Among 13 films with (110) faces, we seek an electron affinity of 2.3 eV, allowing a deviation of 0.1 eV. Calculations with HSE06@PBE in GPAW proceed one candidate at a time. Before these calculations, we relax the crystal structures with PBEsol. The following table gives, for every candidate, the band gap known from earlier calculations.

| candidate | crystal structure | film | band gap (eV) |
|---|---|---|---|
| Li4PC2N3(110) | Amm2 | 4.0 Å | 4.08 |
| CsKS(110) | half-Heusler | 13.7 Å | 2.63 |
| Rb3I2Br(110) | P4/mmm | 9.1 Å | 4.24 |
| MgO(110) | rock salt | 14.9 Å | 3.73 |
| HgS(110) | – | 12 Å, S at the surface | 1.15 |
| Zn2GeO4(110) | I-42d | 5.0 Å | 4.13 |
| GeSe2(110) | I-42d | 8.1 Å | 2.37 |
| MgZnO2(110) | – | 8 Å, Zn at the surface | 2.98 |
| GaAgSe2(110) | I-42d | 8.4 Å | 2.37 |
| Cs2InAgF6(110) | Fm-3m | 9.6 Å | 4.22 |
| Mg2Cd3O5(110) | – | 9 Å, Mg at the surface | 2.14 |
| RbCl(110) | CsCl type | 8.2 Å | 5.45 |
| Cd2TeSe(110) | – | 9 Å, Te at the surface | 1.95 |

The choice of the next candidate follows a trend seen in earlier results for films with (110) faces: a larger band gap mostly comes with a smaller electron affinity.

1. We take MgZnO2(110) first and obtain an electron affinity of 2.9 eV.
2. Since the result exceeds the target, the next candidate has a larger band gap. We take MgO(110) (3.73 eV) and find 2.3 eV.

This crystal matches the target 2.3 eV and ends the search after two runs.